Aim of this experiment: find, among 9 crystals of space group P4/mmm, one with an elastic constant C33 of 286 GPa (tolerance 7 GPa). Method: SevenNet-l3i5 in SevenNet 0.13.0, one candidate after the other. Earlier calculations already give the mean nearest-neighbour distance for every candidate. These values are collected in the following table.

```
candidate   mean nearest-neighbour distance (Å)
NaEuCd2                                  3.3778
BaCaZr2O6                                2.2636
ZrSnPb2O6                                2.2447
Sr2NbGaO6                                2.1289
BaSrTiSnO6                               2.1699
KNaTa2O6                                 2.1621
TlBiSeO                                  2.7805
BaTaPO2                                  2.3455
Mg2SnPF3                                 2.4198
```

Earlier results for crystals of space group P4/mmm show that those with a larger mean nearest-neighbour distance mostly have a lower elastic constant C33. This guides the choice of the next candidate.

1. The first candidate is ZrSnPb2O6. Its elastic constant C33 comes out as 266 GPa.
2. That is too low, so a crystal with a smaller mean nearest-neighbour distance is next: BaSrTiSnO6, with a mean nearest-neighbour distance of 2.1699 Å. It gives 280 GPa.

This value matches the target of 286 GPa, so the crystal is the one sought, and we stop here.